## The lattice parameter b of Hg4Te3Se (Pmm2) as a function of share of Te replaced by S

For Hg4Te3Se (Pmm2), the task is to locate the share of Te replaced by S that gives a lattice parameter b of 8.882 Å, with a tolerance of 0.030 Å. The runs are done with PBEsol in VASP. We cannot choose the setting freely, because runs are possible only at 0, 33.3, 66.7 and 100 %.

The first run, at 100 %, gives 8.423 Å.
Since the first run, made at the end of the range, gave a value that was too low, every setting that could raise it lies on the same side. We take 66.7 % next and find 8.647 Å.
A linear estimate based on the last two runs places the target at roughly 32 %. At 33.3 %, the closest setting we can use, the result is 8.877 Å.
With this value inside the tolerance, the search is complete after three runs.